Goal: find the share of Ge replaced by Si that gives SrGaGeH (P3m1) a Young's modulus of 92.49 GPa, to within 0.60 GPa. Method: PET-OMAD-S in UPET. The setting is limited to a fixed set. It can take 0, 33.3, 66.7 and 100 %, and nothing in between.

The search begins at 66.7 %, where the value is 88.51 GPa. The value is too low. We do not yet know the direction, so we try 100 %. This gives 92.88 GPa.

This is within the tolerance. The search ends after two runs. For exactly 92.49 GPa, interpolation gives a setting of about 97.0 %.